To find out at which strain along [0001] under uniaxial stress the band gap of InGaZnO4 (R3m) equals 1.218 eV to within 0.010 eV, a series of PBE calculations was run in SIESTA 5.4.2. For the structures, I used geometries that had been relaxed earlier with PBEsol. Only the settings -3, -1.5, 0, +1.5 and +3 % were available for the runs.

At 0 %, the first calculation gives 1.358 eV. This value is higher than the target, and to find out which way to go a second run was made at -3 %, which gives 1.455 eV. The last two runs give a straight line that meets the target at roughly +4.3 %, and the run at the closest available setting, +3 %, gives 1.220 eV. That is within the tolerance, so this run concluded the search.